# Selecting from crystals that contain nitrogen by band gap

Among 10 crystals that contain nitrogen, we look for a band gap of 4.22 eV, allowing a tolerance of 0.20 eV. The band gap is computed with HSE06 in VASP 6.6.1, one candidate at a time. Relaxation of the crystal structures had been carried out earlier, with PBEsol.

The following table gives the mean atomic mass, which is known for all candidates.

| candidate | structure | mean atomic mass (u) |
|---|---|---|
| ZrNbNO3 | P2_1 | 41.0 |
| ScAlInN3 | Imm2 | 38.1 |
| RbYCdN2 | P-4m2 | 63.0 |
| ScAlInN3 | I4mm | 38.1 |
| ScAl5N6 | P3m1 | 22.0 |
| AlInSbN | R3m | 69.4 |
| SiC2N4 | Pn-3m | 15.4 |
| Ge2N2O | Cmc2_1 | 37.9 |
| Al5As4N | R3m | 44.9 |
| AlGaInN3 | P3m1 | 42.3 |

Earlier results for crystals that contain nitrogen show that those with a higher mean atomic mass mostly have a smaller band gap. This tendency guides the choice among the candidates.

We start with AlInSbN, which gives 0.00 eV. Since the result is too low, the next candidate should have a lower mean atomic mass. We choose Ge2N2O, with 37.9 u, and obtain 4.38 eV. With 4.38 eV, Ge2N2O meets the target, so two runs were needed in total.